# Data for GeSn4C3 (P3m1): volume per atom against strain along [0001] under uniaxial stress

For GeSn4C3 (P3m1), the strain along [0001] under uniaxial stress is to be found at which the volume per atom equals 19.054 Å³ to within 0.007 Å³. The question is answered by calculations with rev-vdW-DF2, using VASP 6.6.1. No settings other than -1.5, -0.75, 0, +0.75 and +1.5 % were considered in the calculations.

The first run, at 0 %, gives 19.031 Å³.

The next run used +0.75 %, which gave 19.051 Å³. This setting was chosen on the side indicated by physics, since stretching a crystal usually gives it more volume and the preceding value was too low. The deviation from the target is within the tolerance. The search was therefore closed.